Goal: find the strain along [111] under uniaxial stress at which MgSe (rock salt) has a density of 4.28 g/cm³ (±0.01 g/cm³). All runs used PET-OMAD-S in UPET 0.3.1. Runs are only available at -4.5, -3, -1.5 and 0 %.

Starting at 0 %: 4.25 g/cm³. Stretching a crystal usually lowers its density. With the current value too low, that points to -3 %, and the run there gives 4.31 g/cm³.

Drawing a straight line through the last two results gives about -1.5 %. At -1.5 %, the closest setting, the result is 4.28 g/cm³. That meets the target of 4.28 g/cm³ within the tolerance, so no further runs are needed.

The table lists every run from above in the order it was made.

```
strain (%)  density (g/cm³)
0                      4.25
-3                     4.31
-1.5                   4.28
```